At what strain along [110] under uniaxial stress does ZnS (zinc blende) reach a volume per atom of 20.121 Å³, within 0.010 Å³? To find out, I run calculations with MACE-MPA-0 in MACE. Runs are possible only at the following settings: -1, 0, +1 and +2 %.

I start at 0 %, which gives 20.209 Å³. The value so far is too high. Since stretching a crystal usually gives it more volume, the next run moves to -1 %, which gives 20.127 Å³. With this result inside the tolerance, the search is complete after two runs.